This page tracks a search through 11 films with (010) faces for an ionisation energy of 7.244 eV within 0.100 eV, with each candidate calculated separately in VASP at the r2SCAN level. From previous calculations we already know the mean nearest-neighbour distance of each candidate. These values are listed here.

```
candidate      crystal structure    film  mean nearest-neighbour distance (Å)
Al3Sb2As(010)               Imm2  19.1 Å                               2.5341
CaLiN(010)                  Pnma   3.6 Å                               2.0291
Ga3AlN4(010)                  Cm   7.9 Å                               1.8734
MgZn2Se3(010)               Imm2  18.3 Å                               2.4464
NbVO5(010)                    Cm   7.4 Å                               1.7341
LaCO(010)                   C2/m   7.9 Å                               1.9414
Sn3Te2Se(010)               C2/m  13.1 Å                               2.8886
Al4CO4(010)               Cmc2_1   8.6 Å                               1.7558
LiBO2(010)                P2_1/c  10.9 Å                               1.4856
NaMoO3F(010)              P2_1/m   3.7 Å                               1.8659
HfSnO4(010)               P2_1/c   4.8 Å                               1.9707
```

Since earlier results for films with (010) faces show that those with a larger mean nearest-neighbour distance mostly have a lower ionisation energy, we let the mean nearest-neighbour distance guide which candidate comes next.

The first candidate is MgZn2Se3(010), and its ionisation energy comes out as 6.346 eV. Below target. The next choice is CaLiN(010), with a smaller mean nearest-neighbour distance of 2.0291 Å. Its result is 2.406 eV. For CaLiN(010) the result went away from the target despite its mean nearest-neighbour distance, a reminder that the rule of thumb is only rough. The search continues. Because the result is too low, we choose NbVO5(010) next, whose mean nearest-neighbour distance of 1.7341 Å is smaller. Its value is 7.310 eV. With this result the search is complete, as this crystal is the one we set out to find.